### Finding the biaxial strain in the (0001) plane at which CrSe2 (CdI2 type) reaches a given maximum atomic spin moment

At what biaxial strain in the (0001) plane does the maximum atomic spin moment of CrSe2 (CdI2 type) reach 2.459 μB, to within 0.008 μB? We answer this with calculations using vdW-DF-cx in SIESTA 5.4.2. Before these calculations, the structures were relaxed with rev-vdW-DF2, a different method. In this exercise the calculations can be carried out only at the settings -3, -1.5, 0, +1.5 and +3 %, so the answer must be chosen from among these values.

We begin at 0 % and obtain 2.476 μB. This is too high, and a single run does not tell us which way to go, so we make a second run at +1.5 %. It gives 2.515 μB.

The last step went the wrong way, so we try -1.5 %, on the other side. This gives 2.438 μB. Both neighbouring settings, -1.5 % and 0 %, miss the target of 2.459 μB, one from each side, and neither comes within the tolerance. We therefore take the closer, 0 %, with 2.476 μB. A linear estimate between the two results suggests that the target would be met at about -0.7 %, a setting not among those available.